At what biaxial strain in the (010) plane does the volume per atom of Y2TaNbO8 (C2) reach 12.38 Å³, to within 0.04 Å³? We answer this with calculations using SevenNet-l3i5 in SevenNet. The calculations can be carried out only at the following settings: -2.4, -1.2, 0, +1.2 and +2.4 %.

Starting at 0 %, the result is 12.71 Å³.

As the current value is too high and stretching a crystal usually gives it more volume, the search moves to -2.4 %. This gives 12.36 Å³. This lies within the tolerance, so we are finished after two runs.